Among 17 crystals that contain sulfur, we looked for a minimum direct gap of 1.36 eV, within 0.04 eV. The minimum direct gap was computed with G0W0@PBE in VASP for one candidate at a time. Before these calculations, the structures were relaxed with PBE+D3(BJ).

The known mean atomic mass of every candidate is listed below.

| candidate | structure | mean atomic mass (u) |
|---|---|---|
| WSeS | Pm | 98.3 |
| Ga2SeS | P-3m1 | 62.6 |
| GaInS2 | Pm | 62.2 |
| W3MoSe6S2 | Pm | 98.8 |
| In2SeS | P2_1/m | 85.2 |
| HfPtSe2S2 | P2/m | 99.3 |
| Al4SeS3 | P3m1 | 35.4 |
| Sn2Se3S | P3m1 | 84.4 |
| HfSeS | P2_1/m | 96.5 |
| Sb2S3 | R-3m | 67.9 |
| PtSnS4 | C2/m | 73.7 |
| Hf3Se2S4 | P3m1 | 91.3 |
| W2SeS3 | P3m1 | 90.5 |
| GeS2 | P4_2/nmc | 45.6 |
| WMo3S8 | Pmm2 | 60.7 |
| GaInSeS | R3m | 73.9 |
| SbSI | P2_1/m | 93.6 |

Earlier results for crystals that contain sulfur show that those with a higher mean atomic mass mostly have a smaller minimum direct gap. We used this to guide the choice. For Ga2SeS, the first candidate, the minimum direct gap is 2.21 eV. The result exceeds the target. Hf3Se2S4, with its higher mean atomic mass of 91.3 u, gives 2.25 eV. The result for Hf3Se2S4 moved away from the target, against the rule of thumb. The mean atomic mass is not all that counts. To lower the result, we chose HfPtSe2S2, whose mean atomic mass is higher (99.3 u). This gives 1.38 eV. The result lies within the tolerance. This crystal is the one sought for a target of 1.36 eV, found after three runs.